The question is which thickness of a film with (110) faces brings the band gap of AlSb (zinc blende) to 0.319 eV, within 0.050 eV. It is answered by HSE06 calculations carried out with VASP. Structural relaxation had been carried out beforehand with PBEsol. Runs are available at 6.5, 10.9, 15.2 and 19.6 Å and at no intermediate or further settings.

A first run at 19.6 Å results in 1.239 eV. With the first run at the edge of the range giving too high a value, the search could only move in one direction. 15.2 Å was therefore used next and gave 1.138 eV. The last step did not go far enough, although the direction was correct. The run at 10.9 Å gives 1.097 eV. Continuing in the same direction to 6.5 Å gives 0.293 eV, as the previous step was too short. The result is within the tolerance, which ends the search. In total, four runs were needed.